### Finding the pressure that gives TiWO4 (Pmn2_1) a target density

For TiWO4 (Pmn2_1), the density should come to 7.83 g/cm³, within 0.01 g/cm³. Calculations with vdW-DF-cx in SIESTA determine the pressure needed. Calculations are available only at the following settings: 0, 2, 4, 6 and 8 GPa.

At 0 GPa, the result is 7.57 g/cm³. The value so far is too low. Since pressure raises the density, the next run moves to 4 GPa, which gives 7.68 g/cm³. A straight line through the last two runs reaches the target at about 9.5 GPa. The nearest available setting is 8 GPa, which gives 7.83 g/cm³. With this value inside the tolerance, no further runs are needed.